Finding the pressure that gives KZnF3 (cubic perovskite) the wanted minimum direct gap

Using PBE+D3(BJ) in SIESTA, we looked for the pressure at which the minimum direct gap of KZnF3 (cubic perovskite) comes to 5.62 eV, allowing a deviation of 0.06 eV. Calculations are available only at 0, 3, 6 and 12 GPa, so the answer is limited to these settings.

The search began at 0 GPa, where the value is 5.49 eV.

With the first run at an extreme setting giving too low a value, there was only one way to go, and 3 GPa was run next, giving 5.78 eV. Since the target of 5.62 eV lies between the results for 0 GPa and 3 GPa, which are neighbours among the available settings, and neither is within the tolerance, the search finds no suitable setting. The best is 0 GPa with 5.49 eV. A straight line through both results meets the target near 1.3 GPa.